# The maximum zone-centre phonon frequency without LO shift of Rb2SnBr6 (Fm-3m) as a function of pressure

The question here concerns Rb2SnBr6 (Fm-3m): for what pressure is its maximum zone-centre phonon frequency without LO shift equal to 228.75 cm⁻¹, within 1.00 cm⁻¹? I address it with PBEsol, as implemented in VASP. Calculations are available only at the following settings: 0, 1, 2, 3 and 4 GPa.

A first calculation at 0 GPa yields 211.04 cm⁻¹. I began at one end of the range of settings, and the result there was too low. All remaining candidates lie on the opposite side, so the second run uses 2 GPa. It gives 222.27 cm⁻¹. From the last two runs, a linear estimate puts the target at roughly 3.2 GPa. At 3 GPa, the nearest available setting, the result is 228.11 cm⁻¹. The result falls within the tolerance, and three runs were enough to reach it.